Screening of crystals that contain magnesium for a chosen maximum zone-centre phonon frequency without LO shift

This search looks through 11 crystals that contain magnesium for a maximum zone-centre phonon frequency without LO shift of 711.93 cm⁻¹, within 20.00 cm⁻¹. I ran MACE-MPA-0 calculations in MACE 0.3.16 for one candidate after another.

I start from the bulk modulus of the candidates, which earlier calculations have already determined. The values are listed below.

| candidate | structure | bulk modulus (GPa) |
|---|---|---|
| MgCoPt2O4 | P2/m | 129.7 |
| Mg3ZnO4 | R-3m | 153.7 |
| Mg4HfSiO8 | C2/m | 145.9 |
| LuMgNO | P4/mmm | 181.8 |
| MgBi2O6 | P-42_1m | 108.0 |
| RbMg2AsSe | I-4m2 | 31.3 |
| Y2Mg3Bi4 | P-43m | 41.2 |
| Mg3HgSe2S2 | P3m1 | 49.0 |
| Ca2MgS3 | Immm | 60.0 |
| MgSc2Al2CdO8 | Pm | 157.0 |
| MgZnPb2Sb4 | I-4 | 40.6 |

Among crystals that contain magnesium, earlier results indicate that a higher bulk modulus usually comes with a higher maximum zone-centre phonon frequency without LO shift. This tells me which candidate to try.

Starting candidate: MgBi2O6, result 586.48 cm⁻¹. To bring the value up, I picked Mg4HfSiO8, with a higher bulk modulus (145.9 GPa), and got 699.63 cm⁻¹. This is the crystal the search was meant to find, and no further candidates need checking.